Which of the crystals of four elements had the wanted minimum direct gap

Which of 12 crystals of four elements had a minimum direct gap of 1.09 eV, within 0.20 eV? The minimum direct gap was calculated for one candidate at a time with PBE in CP2K 2026.2. Below are the candidates together with their mean nearest-neighbour distance, as found in earlier calculations.

| candidate | mean nearest-neighbour distance (Å) |
|---|---|
| KScZr2O6 (I-42m) | 2.1829 |
| NaLaHf2O6 (Fm-3m) | 2.2117 |
| Li2HClO (Pnma) | 1.6488 |
| LuGaIn2O6 (P-6m2) | 2.0966 |
| InGe2SbTe5 (Cm) | 2.8254 |
| GaAuGeSe4 (I-4) | 2.4697 |
| LaLuSc2O6 (Pm) | 2.1217 |
| Os2P2NF (Pc) | 2.0378 |
| YNbPb2O6 (Fm-3m) | 2.2153 |
| BaSnO2F2 (R3m) | 2.2608 |
| CaMgC2O6 (R-3) | 1.4962 |
| Al4Sb2AsP (Pmm2) | 2.5149 |

Among crystals of four elements, a larger mean nearest-neighbour distance had mostly gone together with a smaller minimum direct gap in earlier results. The search made use of this. First came NaLaHf2O6, and its minimum direct gap turned out to be 3.09 eV. Too high, and the search moved to a larger mean nearest-neighbour distance, choosing GaAuGeSe4 (2.4697 Å), which gave 0.50 eV. Too low, and the search moved to a smaller mean nearest-neighbour distance, choosing BaSnO2F2 (2.2608 Å), which gave 1.77 eV. Here the trail went cold. The wanted crystal, going by the results and the rule that had shaped the search, needed a mean nearest-neighbour distance between 2.2608 Å and 2.4697 Å. Every candidate still waiting to be tried fell outside those bounds. Of all the crystals computed, GaAuGeSe4's value of 0.50 eV had been the closest.